**Finding the biaxial strain in the (0001) plane that gives MgZn4O5 (R3m) a chosen volume per atom**

Runs with MACE-MPA-0+D3(BJ) in MACE are used to find the biaxial strain in the (0001) plane that brings the volume per atom of MgZn4O5 (R3m) to 12.318 Å³, within 0.030 Å³. The choice is limited to 0, +1.5, +3 and +4.5 %, since runs are possible only there.

The first result, at 0 %, is 12.112 Å³. So far the result is too low, and stretching a crystal usually gives it more volume. The search therefore continues with +3 %, giving 12.561 Å³. The last two runs, joined by a straight line, point to about +1.4 %. At +1.5 %, the nearest available setting, the value is 12.333 Å³. This is within the tolerance, so the search ends after three runs.